To find the biaxial strain in the (0001) plane that brings the strain normal to the plane of BaLiAs (P-6m2) to 0.582 % (within 0.060 %), I ran a series of RPBE calculations with SIESTA 5.4.2. For this one, runs can be done at -2.4, -1.2, +1.2 and +2.4 % and nowhere in between.

At +2.4 % the result is -0.594 %. The value so far is too low. Since a crystal that is stretched in a plane usually gets thinner across it, the next setting to try is +1.2 %, and that gives -0.284 %.

A linear estimate from the last two runs says about -2.2 %. So the next run is at -2.4 %, the nearest available, giving 0.609 %. That meets the target within the tolerance, and the search ends here.